The aim is to identify which of 11 films that contain oxygen has a band gap of 2.422 eV within 0.100 eV. Candidates are calculated one after another with HSE06 in the unnamed plane-wave code. Below, each candidate is listed with its mean nearest-neighbour distance from earlier calculations.

| candidate | crystal structure | film | mean nearest-neighbour distance (Å) |
|---|---|---|---|
| LaBiO4(001) | C2/c | 6.2 Å | 2.1154 |
| NiWO4(010) | P2/c | 16.9 Å | 1.8449 |
| In2O3(11-20) | R-3c | 8.3 Å | 2.0839 |
| HfO2(110) | P2_1/c | 7.2 Å | 2.0105 |
| Sr2ZnCu2S2O2(100) | I4/mmm | 7.9 Å | 2.2382 |
| Ag2SeO4(001) | Fddd | 12.5 Å | 1.8507 |
| ScTaO4(110) | P2/c | 11.0 Å | 1.9043 |
| Mn2As2O7(110) | C2/m | 15.7 Å | 1.7563 |
| Pb3O4(100) | Pbam | 10.2 Å | 2.1972 |
| MgVO3(010) | Cmcm | 15.2 Å | 1.8107 |
| Sr3Al2O6(101) | I4/mmm | 3.7 Å | 1.9874 |

In earlier results for films that contain oxygen, the band gap is mostly smaller when the mean nearest-neighbour distance is larger. The selection of candidates is based on this. The calculation of Sr2ZnCu2S2O2(100) is carried out first and gives 1.887 eV. A smaller mean nearest-neighbour distance is sought in the next candidate because the last result lies below the target. This leads to Pb3O4(100), with 2.1972 Å, which gives 2.382 eV. The target is thereby met within the tolerance, and this crystal is taken as the one looked for.